For SiH9C3Cl (P2_1/m), we look for the pressure at which the lattice parameter b comes to 7.2071 Å, allowing 0.0400 Å either way. We use HSE06+D3 in VASP 6.6.1 for each calculation. Only the settings 0, 2, 4 and 8 GPa can be used for the runs, so we have to pick from this list.

The calculation at 0 GPa comes first and gives 7.6259 Å.

Our result is too high, so we need to move the setting. We know that pressure usually shortens the lattice parameters. That points us to 2 GPa, which gives 7.2246 Å. This result is within the tolerance, and we are done after two runs.